There are 10 crystals that contain germanium to choose from, and the target is an effective hole mass of 1.71 mₑ, within 0.07 mₑ. Each candidate gets its own PBE calculation in the unnamed plane-wave code. As a starting point, here is the band gap of each candidate from earlier calculations.

```
candidate       structure  band gap (eV)
CaMgGe       half-Heusler            0.7
Na4SiGeS4O2            Cm            2.5
SrCaGe               Pnma            0.5
VGe2SbO6             Amm2            1.6
Mg3CdGe4O8             Pm            1.4
GeSnTeSe              R3m            0.4
Si3Ge                P3m1            0.4
Zr2GeSnO8           I-42m            2.3
ScInGe2O7              C2            2.8
Hf3Ge3N8               Cc            2.3
```

Earlier results for crystals that contain germanium show that those with a larger band gap mostly have a larger effective hole mass as well, which helps guide the choice.

1. To begin, CaMgGe is calculated. Its effective hole mass is 1.02 mₑ.
2. Below the target, then. Next in line is VGe2SbO6, chosen for its larger band gap of 1.6 eV, and it gives 1.24 mₑ.
3. Since the value is below the target, Hf3Ge3N8 follows, its band gap of 2.3 eV being larger. It returns 1.69 mₑ.

This crystal fits, and the search ends here.